# Which of the crystals of four elements has the wanted maximum zone-centre phonon frequency without LO shift?

I searched 12 crystals of four elements for one with a maximum zone-centre phonon frequency without LO shift of 736.6 cm⁻¹, allowing 20.0 cm⁻¹ either way. The maximum zone-centre phonon frequency without LO shift of each candidate came from a separate SevenNet-0 calculation in SevenNet.

What we did know from the start is the mean atomic mass of each crystal:

```
candidate           mean atomic mass (u)
Ba2ZrTaO6 (Fm-3m)                     64
ZrTiSn2O6 (P4/mmm)                    47
Sc3MnBC3 (Cm)                         30
Sr2ScTaO6 (P4/mmm)                    50
WSnSeS3 (Ima2)                        80
SrSn2PbO6 (I-42m)                     63
K2VCS (P-6m2)                         35
NiPtAsI (P3m1)                       114
FeRuBi2O6 (R3)                        67
KLaZr2O6 (P4/mmm)                     46
YV2GaO8 (I-4)                         32
HfV3CN3 (P4mm)                        48
```

Among crystals of four elements, a higher mean atomic mass has mostly gone with a lower maximum zone-centre phonon frequency without LO shift in earlier results. I used that to guide the choice.

The first candidate is FeRuBi2O6, and its maximum zone-centre phonon frequency without LO shift comes out at 507.6 cm⁻¹. Since the value falls short, the next candidate is KLaZr2O6, whose mean atomic mass of 46 u is lower. The result is 742.6 cm⁻¹. This crystal is the answer, since its result is within the tolerance of the target.